## Adjusting the pressure to set the maximum zone-centre phonon frequency without LO shift of ZrHf2Se6 (P-31m)

Using r2SCAN+rVV10 in VASP 6.6.1, we look for the pressure that gives ZrHf2Se6 (P-31m) a maximum zone-centre phonon frequency without LO shift of 238.58 cm⁻¹, within 0.80 cm⁻¹. Calculations are available only at the following settings: 0, 1.5, 3 and 6 GPa.

Starting at 0 GPa, we find 233.72 cm⁻¹. Because the opening run used a setting at the end of the range and fell short, every remaining candidate lies on a single side of it. We take 3 GPa next and obtain 242.39 cm⁻¹.

A linear estimate from the last two runs places the target near 1.7 GPa. We take the nearest available setting, 1.5 GPa, and obtain 238.13 cm⁻¹. That is within the tolerance, and the search stops here.